# BeSe (zinc blende): share of Se replaced by S required for a target shear modulus

For BeSe (zinc blende), the share of Se replaced by S giving a shear modulus of 63 GPa within 1 GPa is sought by calculation (PET-OMAD-S, UPET 0.3.1). The calculations can be done at 0, 25, 50, 75 and 100 % and at no other settings.

At 25 % the first run gives 54 GPa. Too low. One run does not show which way to go, so a second run at 0 %: 51 GPa. From a linear estimate through the last two points, the target lies at about 100 %. The nearest setting available is 100 %, which gives 63 GPa. That meets the target 63 GPa within tolerance. Search stopped after three runs.

Below is a list of each run from first to last.

| share replaced (%) | shear modulus (GPa) |
|---|---|
| 25 | 54 |
| 0 | 51 |
| 100 | 63 |